For Mg2ZnCdO4 (R-3m), the pressure giving a density of 6.41 g/cm³ (within 0.02 g/cm³) is determined by N12 calculations in VASP. Runs can be made at 0, 5, 10 and 15 GPa and at no other settings.

At 5 GPa, the first run yields 6.11 g/cm³. The result so far is too low. The search continues on the side indicated by the fact that pressure raises the density, with 10 GPa giving 6.27 g/cm³. A linear estimate from the last two runs gives about 14.4 GPa. The closest setting available is 15 GPa, which yields 6.42 g/cm³. With the target of 6.41 g/cm³ met within tolerance, no further run is needed. The search took three runs.